This entry tracks the search for the biaxial strain in the (001) plane that brings the density of VInSe4 (Pmn2_1) to 6.02 g/cm³, within 0.01 g/cm³, using PBE+D3(BJ) calculations in GPAW. We only have calculations at -1.6, -0.8, 0, +0.8 and +1.6 %, so those are the settings to choose from.

The search begins at −0.8 %, with a result of 6.12 g/cm³.
So far the result is too high. We know that stretching a crystal usually lowers its density, so the search moves to 0 %. That run gives 6.07 g/cm³.
A straight line through the last two runs reaches the target at about +0.80 %. The nearest available setting is +0.8 %, which gives 6.02 g/cm³.
It is within the tolerance, so the search is done after three runs.